At which biaxial strain in the (001) plane does the minimum direct gap of CdSnO3 (C2/m) reach 0.608 eV, within 0.004 eV? Calculations with PBE in CP2K answer the question. The crystal structures had been relaxed with LDA before these calculations. Calculations are available only at -2, -1, 0, +1 and +2 %.

The search begins at +2 %, which gives 0.464 eV. The search began at the end of the range of settings, where the result came out too low. This leaves settings on one side only. With 0 % the calculation gives 0.575 eV. A linear estimate from the two latest runs gives about -0.6 %. Running at -1 %, the closest available setting, yields 0.601 eV. The direction was right, but the step was too short. A run at -2 %, further along, gives 0.611 eV. The result is within the tolerance, and with that the search is complete after four runs. To hit exactly 0.608 eV, interpolation between the runs suggests a setting of about -1.70 %.